A crystal with a band gap of 1.344 eV, within a tolerance of 0.060 eV, is sought among 12 sheets that contain platinum. Calculations are performed one crystal at a time, with PBE in VASP 6.6.1. For each candidate, the mean nearest-neighbour distance has been obtained in earlier calculations. These values are listed here.

```
candidate   mean nearest-neighbour distance (Å)
TiPtTe2S2                                 2.479
Zr2PtSe2S4                                2.486
PtO2                                      2.051
MnPtSe2S2                                 2.416
ZrHf2PtS8                                 2.486
PdPtTeSe2S                                2.395
HfPtTe2S2                                 2.546
ZrPtTe2S2                                 2.553
MnPtSe3S                                  2.439
Pt3Te2                                    2.658
HfPtS4                                    2.451
Pt3Se4S2                                  2.460
```

Among sheets that contain platinum, a larger mean nearest-neighbour distance has mostly been found together with a smaller band gap in earlier results, and the search is guided accordingly.

PtO2 was calculated first and yielded 1.655 eV. To bring the value down, the search moved to a larger mean nearest-neighbour distance: PdPtTeSe2S, with 2.395 Å, gave 1.310 eV. This crystal reproduces 1.344 eV within the tolerance and is therefore the one that was looked for.